Which pressure gives Rh (fcc) a lattice parameter a of 3.7550 Å, to within 0.0020 Å? This is determined by calculations with PBEsol in VASP. Only the settings 0, 3, 6 and 9 GPa are available for runs.

The search begins at 0 GPa, which gives 3.7795 Å.

Value too high. The correction follows from the fact that pressure usually shortens the lattice parameters, so 6 GPa is run next and gives 3.7553 Å. This is within the tolerance, and the search ends after two runs.